Among 11 crystals of space group Pmm2, I searched for one with a lattice thermal conductivity at 300 K of 9.6 W/(m K), within 0.7 W/(m K). The calculations used PBEsol in VASP 6.6.1, one candidate per run. From earlier calculations we have the transverse speed of sound for each candidate:

| candidate | transverse speed of sound (km/s) |
|---|---|
| Hg4SeS3 | 1.40 |
| Ga4SbAsP2 | 2.97 |
| AlInSbP | 2.54 |
| ZnCdTeSe | 1.82 |
| MgZn5Se6 | 2.28 |
| BeCdTeSe | 2.09 |
| GaIn3Sb4 | 1.96 |
| CdHgTeSe | 1.43 |
| MgZn5Te6 | 1.97 |
| GaIn3As4 | 2.28 |
| CaTi2PbO6 | 2.45 |

I went by a trend seen in earlier results for crystals of space group Pmm2. Those with a higher transverse speed of sound mostly have a higher lattice thermal conductivity at 300 K.

1. The first candidate is Hg4SeS3. Its lattice thermal conductivity at 300 K comes out as 1.0 W/(m K).
2. This falls short. MgZn5Te6 has a higher transverse speed of sound, 1.97 km/s, so I tried it next. It gives 12.0 W/(m K).
3. A straight line through the last two points suggests a transverse speed of sound of about 1.85 km/s. So I took ZnCdTeSe, at 1.82 km/s, the closest remaining match. That gives 5.7 W/(m K).
4. A straight line through the last two results puts the target at a transverse speed of sound of about 1.91 km/s. GaIn3Sb4 comes nearest among those left, at 1.96 km/s. It gives 9.3 W/(m K).

GaIn3Sb4 reaches 9.3 W/(m K), close enough to 9.6 W/(m K). It took four runs in total.